# Searching crystals that contain germanium for a chosen transverse speed of sound

The task is to find which of 14 crystals that contain germanium has a transverse speed of sound of 2.43 km/s, within 0.08 km/s. The transverse speed of sound is calculated for one candidate at a time with PET-OMAD-S in UPET. Each candidate's mean atomic mass is known in advance. The values are:

```
candidate	structure	mean atomic mass (u)
Si6Ge5Sn	Cm	54.20
Si3Ge5Sn2	Cm	68.48
SrAgGe3	I4mm	82.68
W4SiGe7	Imm2	105.99
Ge5C3	P-43m	49.90
GePb6C5	Pmm2	114.66
CdGeAs2	Aem2	83.72
GeTe	NiAs type	100.11
Zr2WMoSi4Ge4	Pmm2	72.09
ZrTi2TaSi4Ge4	C222	64.23
Ti3WSi5Ge3	P2	57.15
SiGe4Sn	P3m1	72.89
Ge2Pb	P-3m1	117.49
Mo6SiGe	Pm-3	84.55
```

Earlier results for crystals that contain germanium show that those with a higher mean atomic mass mostly have a lower transverse speed of sound. This guides which candidate to try next.

1. First up is Mo6SiGe, with a result of 3.65 km/s.
2. Since the value is too high, we pick Ge2Pb, whose mean atomic mass is higher at 117.49 u. The calculation gives 1.72 km/s.
3. The linear estimate from the last two results is a mean atomic mass of about 105.37 u. We take W4SiGe7, the nearest candidate left with 105.99 u, and obtain 3.45 km/s.
4. Fitting a straight line to the last two results places the target at a mean atomic mass of about 112.77 u. GePb6C5, at 114.66 u, is the closest of those left, and its result is 2.11 km/s.

After four runs, the workflow stops without finding a suitable crystal. The earlier results and the search rule point to a mean atomic mass between 105.99 u and 114.66 u. No candidate left to try lies in that interval, and the nearest value we obtained was 2.11 km/s, for GePb6C5.